Which of 9 crystals that contain iodine has a formation energy of −0.88 eV/atom, within 0.03 eV/atom? The formation energy is calculated for one candidate at a time, with PBE in GPAW. Earlier calculations provide the mean nearest-neighbour distance of every candidate. The values are shown below.

| candidate | structure | mean nearest-neighbour distance (Å) |
|---|---|---|
| Cu2HgI4 | P-42m | 2.6850 |
| CsRb3I2Br2 | I4/mmm | 3.6327 |
| CsPbI3 | cubic perovskite | 3.4680 |
| CuAuI2 | P3m1 | 2.6816 |
| Tl5ICl4 | P4/mmm | 3.2876 |
| InI | Cmcm | 3.2646 |
| K2ReI6 | Fm-3m | 3.0402 |
| Tl3ICl2 | P-6m2 | 3.3138 |
| Cs2Au2I5Br | Fmm2 | 2.9549 |

Earlier results for crystals that contain iodine show that those with a larger mean nearest-neighbour distance mostly have a lower formation energy. This was used to guide the choice of candidates. For the first candidate, CsPbI3, a value of −1.14 eV/atom is found. With the result too low, InI is taken next, as its mean nearest-neighbour distance of 3.2646 Å is smaller. It gives −0.58 eV/atom. A straight line through the last two results puts the target at a mean nearest-neighbour distance of about 3.3736 Å. Of the remaining candidates, Tl3ICl2 comes closest (3.3138 Å), and it gives −0.92 eV/atom. The last value lies below the target. Moving to a smaller mean nearest-neighbour distance, Tl5ICl4 (3.2876 Å) is calculated, and −0.90 eV/atom is obtained. The target −0.88 eV/atom is thereby met, so this crystal was taken as the one looked for.